# Finding the strain along a shortest lattice vector under uniaxial stress for a target band gap in Bi3SbTe6 (single layer)

The task is to find the strain along a shortest lattice vector under uniaxial stress that gives Bi3SbTe6 (single layer) a band gap of 1.04 eV. The result may differ from the target by 0.01 eV. Each run uses r2SCAN in GPAW 26.7.0. Calculations are available only at 0, +0.5, +1 and +2 %.

We begin with a run at 0 %. This gives 1.09 eV. With the starting setting at the edge of what is available and its result above the target, the search can only proceed in one direction. It moves to +1 %, where the calculation returns 1.04 eV. The result lies within the tolerance. The search took two runs in total.